I ask at which strain along [110] under uniaxial stress the mean nearest-neighbour distance of SrSnO3 (I4/mcm) reaches 2.143 Å, within 0.001 Å, and answer this with PBEsol calculations in VASP 6.6.1. The settings available to me were -3.6, -2.4, -1.2 and 0 %, and I have no results in between.

My first run, at 0 %, gives 2.162 Å. At this point my result was too high. It is known that stretching a crystal usually moves its atoms apart, so the next setting I chose was −2.4 %, and it yielded 2.149 Å. From a linear estimate based on the last two runs, I expect the target near −3.5 %. I run the closest available setting, −3.6 %, and obtain 2.143 Å. This matches the target of 2.143 Å within the tolerance, so I stopped the search after three runs.